The share of Ca replaced by Ba at which CaF2 (fluorite) reaches a given lattice parameter a

The task here is to find the share of Ca replaced by Ba at which the lattice parameter a of CaF2 (fluorite) comes to 5.45 Å, within 0.01 Å. We answer it by calculation with PBEsol in Quantum ESPRESSO. For this question the available settings are 0, 6.25, 12.5 and 25 %, and the answer must be drawn from among them.

At 12.5 %, the starting point, the result is 5.52 Å. The value is too high. Since one run alone does not show which way to go, we make a second at 0 %, which gives 5.42 Å. A straight line through the last two points meets the target at about 3.8 %. The nearest available setting, 6.25 %, yields 5.47 Å. The available settings do not allow the target of 5.45 Å to be met within the tolerance. The two neighbouring settings 0 % and 6.25 % bracket it, and 6.25 % comes nearer, with 5.47 Å. A straight line between their results meets the target at about 3.8 %.

All runs discussed so far are collected in the following table, in the order in which they were carried out.

| share replaced (%) | a (Å) |
|---|---|
| 12.5 | 5.52 |
| 0 | 5.42 |
| 6.25 | 5.47 |